We are given 11 crystals with the zinc-blende structure and wish to find one whose lattice parameter a lies within 0.040 Å of 5.177 Å. The lattice parameter a is computed for a single candidate at a time, with MACE-MPA-0 in MACE.

Each candidate's mean atomic mass is available in advance, and the values are set out below.

```
candidate  mean atomic mass (u)
BiP                         120
PdSb                        114
VSi                          40
SnC                          65
InP                          73
FeGe                         64
GaGe                         71
CdO                          64
ZrC                          52
ScN                          29
NiSi                         43
```

For crystals with the zinc-blende structure, earlier results indicate that the lattice parameter a is mostly larger where the mean atomic mass is higher. We let this steer the search.

1. We begin with ScN, and its lattice parameter a is found to be 4.902 Å.
2. Too low, so a higher mean atomic mass is wanted. We take NiSi (43 u), which yields 5.155 Å.

This crystal is therefore the one we wanted, found after two runs.